### Searching crystals that contain cadmium for a target minimum direct gap

Using VASP 6.6.1 at the LAK level, we looked for a crystal among 8 crystals that contain cadmium whose minimum direct gap is 1.28 eV, within 0.04 eV, one calculation at a time. All structures were relaxed with rev-vdW-DF2 before these calculations.

Known values of the mean atomic mass for the candidates are as follows.

| candidate | structure | mean atomic mass (u) |
|---|---|---|
| Cd3Sn5S8 | Fmm2 | 74 |
| Cd2SeS | P4/nmm | 84 |
| CdSn3O4 | Cm | 67 |
| MgCdGe2O4 | P4mm | 43 |
| CdSn3O4 | P4mm | 67 |
| CdPSe3 | R-3 | 76 |
| CdIBr | P3m1 | 106 |
| CdPbO2 | P4/nmm | 88 |

Earlier results for crystals that contain cadmium suggest that the minimum direct gap is mostly larger where the mean atomic mass is higher, and the search uses this as a guide. First up is CdSn3O4 (P4mm): its minimum direct gap comes out at 1.41 eV. The value is too high, so the next candidate, MgCdGe2O4, has a lower mean atomic mass (43 u). It yields 1.27 eV. This crystal matches the target of 1.28 eV, and the search stops.